# Finding the biaxial strain in the (001) plane that gives Ba2SnO4 (I4/mmm) a chosen density

At what biaxial strain in the (001) plane does the density of Ba2SnO4 (I4/mmm) come to 6.706 g/cm³, within 0.010 g/cm³? Calculations with rigid-ion Morse in LAMMPS 22 Jul 2025 answer this. The available settings are limited to -1.6, -0.8, 0, +0.8 and +1.6 %.

The first calculation is done at 0 %. It comes out at 6.631 g/cm³.

Our current value is too low, and stretching a crystal usually lowers its density. The search therefore moves to -1.6 %, which gives 6.779 g/cm³.

A straight line through the last two runs reaches the target at about -0.81 %. The nearest setting available is -0.8 %, which gives 6.705 g/cm³.

The result is close enough to the target, so we are done after three runs.